For YInN2 (P-3m1), the pressure is sought at which the mean nearest-neighbour distance equals 2.3883 Å within a tolerance of 0.0020 Å. The calculations are done with PET-OMat-S in UPET. A run may be performed at each of the settings 0, 2, 4, 6 and 8 GPa, but at no other setting.

The initial calculation at 0 GPa yields 2.3994 Å. The result so far is too high, and since pressure usually brings the atoms closer together, the setting 4 GPa is the appropriate next step. It gives 2.3794 Å. Taking the last two runs and assuming a straight line, the target is expected near 2.2 GPa. The nearest possible setting is 2 GPa, and it gives 2.3891 Å. This lies within the tolerance of the target value, and no further runs are needed.